The question to be answered is which of 9 crystals that contain iron has a net spin moment per atom of 0.715 μB, within 0.020 μB. The net spin moment per atom is calculated for one candidate at a time with r2SCAN in VASP 6.6.1. Prior to these calculations, each crystal structure was relaxed with PBEsol. For each candidate, the density of states near the Fermi level has been calculated previously. These values are collected in the table.

| candidate | DOS within 0.2 eV of the Fermi level (states/eV per atom) |
|---|---|
| FeCo3Si2 (C2/m) | 0.497 |
| ZrFe2Ge2 (I4/mmm) | 0.567 |
| FeCo2Ni4Au (Pmm2) | 0.634 |
| ZrFe2Sn2 (I4/mmm) | 0.426 |
| FeRu2Si (Heusler) | 0.445 |
| LuZnFeO4 (R3m) | 0.196 |
| Fe2Ni3Pt3 (P-4m2) | 0.570 |
| Al2Fe5 (R-3m) | 0.625 |
| FeSnPb (Ima2) | 0.525 |

Earlier results for crystals that contain iron show that those with a higher density of states near the Fermi level mostly have a larger net spin moment per atom. This is used to guide the choice of the next candidate. The first candidate chosen is FeRu2Si. Its net spin moment per atom is calculated as 1.019 μB. A value above the target calls for a crystal with a lower density of states near the Fermi level. The choice falls on LuZnFeO4 (0.196 states/eV per atom), which yields 0.695 μB. This crystal meets the target within the tolerance, and no further candidates are examined after two runs.